Which of the crystals that contain magnesium has the wanted effective electron mass

Using r2SCAN in the unnamed plane-wave code, I went through 13 crystals that contain magnesium one at a time to find one with an effective electron mass of 0.175 mₑ, allowing 0.010 mₑ.

Earlier calculations had given the band gap for every candidate, listed below.

```json
[
  {"candidate": "MgAg2SnS4 (I-42m)", "band gap (eV)": 0.971},
  {"candidate": "Mg4Cd5HgTe10 (C222)", "band gap (eV)": 1.571},
  {"candidate": "Mg2BrCl3 (P-6m2)", "band gap (eV)": 3.584},
  {"candidate": "Mg2ZnCdTe4 (Pm)", "band gap (eV)": 2.026},
  {"candidate": "MgZrO3 (P4mm)", "band gap (eV)": 2.891},
  {"candidate": "Mg2GaAgS4 (I-42m)", "band gap (eV)": 2.622},
  {"candidate": "MgHfAl2O6 (R32)", "band gap (eV)": 4.529},
  {"candidate": "Mg3ZnSiSnO8 (R3m)", "band gap (eV)": 3.016},
  {"candidate": "Mg6Sb3As (R-3m)", "band gap (eV)": 0.573},
  {"candidate": "CaMgGe (half-Heusler)", "band gap (eV)": 0.946},
  {"candidate": "Mg4TeS3 (Pm)", "band gap (eV)": 2.672},
  {"candidate": "Mg3ZnSe4 (P-43m)", "band gap (eV)": 2.805},
  {"candidate": "MgZn2Cd2Te5 (R3m)", "band gap (eV)": 1.297}
]
```

In earlier results for crystals that contain magnesium, the effective electron mass was mostly larger when the band gap was larger, which I used to pick the next candidate. The search began with Mg3ZnSe4, for which I got 0.198 mₑ. Since the value was too high, I went for Mg2GaAgS4, with a smaller band gap of 2.622 eV. It came out at 0.242 mₑ. The step to Mg2GaAgS4 led away from the target, against expectation, so the band gap did not tell the whole story. The search continued. Since the value was too high, I went for Mg2ZnCdTe4, with a smaller band gap of 2.026 eV. It came out at 0.173 mₑ. That matched the target of 0.175 mₑ within the tolerance, which made this crystal the answer.